The task: find the biaxial strain in the (001) plane at which Si2Ge4SnPb (Fmm2) has a volume per atom of 25.9 Å³, to within 0.1 Å³. Each run is a GFN1-xTB calculation in tblite. Keep in mind that runs can be done at -4.5, -3, -1.5 and 0 % and nowhere in between.

Start with -4.5 %: the result is 25.5 Å³.

The current value is too low. Since stretching a crystal usually gives it more volume, we choose -3 %, and the result is 25.9 Å³. This meets the target within the tolerance, and the search ends.